The task is to find, among 8 crystals that contain barium, a crystal with an effective electron mass of 0.36 mₑ, to within 0.01 mₑ. Each candidate is calculated separately with LDA in SIESTA. Earlier calculations provide a useful starting point. The table lists the band gap of every candidate.

<table>
<tr><th>candidate</th><th>structure</th><th>band gap (eV)</th></tr>
<tr><td>Ba3SeS2</td><td>P-3m1</td><td>2.00</td></tr>
<tr><td>Ba3Sn2O7</td><td>I4/mmm</td><td>1.80</td></tr>
<tr><td>BaCaHf2O6</td><td>Pmm2</td><td>3.50</td></tr>
<tr><td>KBa2BrO6</td><td>Fm-3m</td><td>1.39</td></tr>
<tr><td>K2BaS2</td><td>P-3m1</td><td>2.78</td></tr>
<tr><td>BaZrO3</td><td>I4/mcm</td><td>3.15</td></tr>
<tr><td>BaCa3Zr4O12</td><td>P-42m</td><td>3.69</td></tr>
<tr><td>BaTe</td><td>rock salt</td><td>1.77</td></tr>
</table>

Earlier results for crystals that contain barium show that those with a larger band gap mostly have a larger effective electron mass. We use this to guide the choice. We start the search with BaTe and obtain 0.29 mₑ. Too low. To bring the value up, we move to a larger band gap. The next candidate is Ba3SeS2 with 2.00 eV, and it gives 0.38 mₑ. A straight line through the last two results puts the target at a band gap of about 1.95 eV. Of the crystals left, Ba3Sn2O7 comes nearest, with 1.80 eV. It gives 0.36 mₑ. This crystal meets the target of 0.36 mₑ. The search took three runs.